# Finding the strain along [001] under uniaxial stress that gives CaTe (rock salt) the wanted uniaxial stress

Task: find the strain along [001] under uniaxial stress at which the uniaxial stress of CaTe (rock salt) reaches 0.8 GPa, within 0.2 GPa. We answer this with WC calculations in Quantum ESPRESSO 7.5. The available settings are -2, -1, +1 and +2 %. No other values can be used.

First we calculate at +2 %. This gives 1.6 GPa. The value so far is too high. Since more stretching needs more tensile stress, we move to -1 %. It gives -1.0 GPa. A straight line through the last two runs reaches the target at about +1.1 %. The nearest available setting is +1 %. It gives 0.8 GPa. This is close enough to 0.8 GPa. We stop after three runs.

All runs are collected in the following table, in the order in which they were made.

```
strain (%)	uniaxial stress (GPa)
2	1.6
-1	-1.0
1	0.8
```